Adjusting biaxial strain in the (100) plane to set the in-plane stress of Cu2Ag3PdSn2 (Pm)

For Cu2Ag3PdSn2 (Pm), the biaxial strain in the (100) plane giving an in-plane stress of 0.480 GPa, within 0.090 GPa, was sought. The runs used PET-MAD-S 1.6 in UPET. Runs were available for -1, -0.5, +0.5 and +1 %, and only for these.

The search began at −0.5 %, which gave −0.313 GPa. The value so far was too low. Because more stretching needs more tensile stress, the next run used +1 %, which gave 0.949 GPa.

A straight line through the last two runs reached the target at about +0.44 %. The nearest available setting was +0.5 %, which gave 0.501 GPa. Since this met the target within the tolerance, the search was complete after three runs.